### Search over share of In replaced by Al for a set lattice parameter a in Sc3In2N5 (R-3m)

For Sc3In2N5 (R-3m), the share of In replaced by Al is varied until the lattice parameter a comes within 0.020 Å of 5.461 Å. All runs use PBEsol in VASP. Runs are available only at 0, 25, 50, 75 and 100 %.

The first calculation is done at 75 %. It gives 5.388 Å. The value is below the target. A second run at 25 % is needed to find the direction. It gives 5.537 Å. The last two points, joined by a straight line, meet the target at about 51 %. The closest setting on offer is 50 %. There the value is 5.472 Å. This is within the tolerance of the target. The search ends.

The following table collects the runs discussed above, from first to last.

```
share replaced (%)  a (Å)
75                  5.388
25                  5.537
50                  5.472
```